What we want is the strain along [0001] under uniaxial stress at which GaIn3TeSe3 (P3m1) has a transverse strain of 0.290 %, give or take 0.020 %. To find it, we run PET-MAD-S 1.6+D3(BJ) calculations in UPET 0.3.1. Here the choice is fixed in advance: a run is possible at -2, -1, +1 and +2 % and at no other setting.

Starting with +1 %, the result is -0.111 %. With the value too low, and given that a crystal that is stretched in one direction usually shrinks across it, the next setting to try is -1 %. It gives 0.131 %.

From a linear estimate based on the last two runs, the target should be near -2.3 %, so the next run is at -2 %, the nearest available, giving 0.286 %. Here the result is inside the tolerance, and the search is done after three runs.